**Search for the biaxial strain in the (010) plane at which LiGaAsCl (I2_12_12_1) reaches a set mean nearest-neighbour distance**

Using the unnamed code with PBE, I determine at which biaxial strain in the (010) plane the mean nearest-neighbour distance of LiGaAsCl (I2_12_12_1) is 2.4132 Å, to within 0.0006 Å. My calculations are restricted to the settings -2, -1, 0, +1 and +2 %, so I cannot evaluate any value in between.

The first run, at −1 %, gives 2.4077 Å. The last run left the value too low. Given that stretching a crystal usually moves its atoms apart, the next setting should be +1 %. With it I get 2.4135 Å. The result lies within the tolerance. I end the search after two runs. Interpolating between the runs, I would expect exactly 2.4132 Å at about +0.90 %.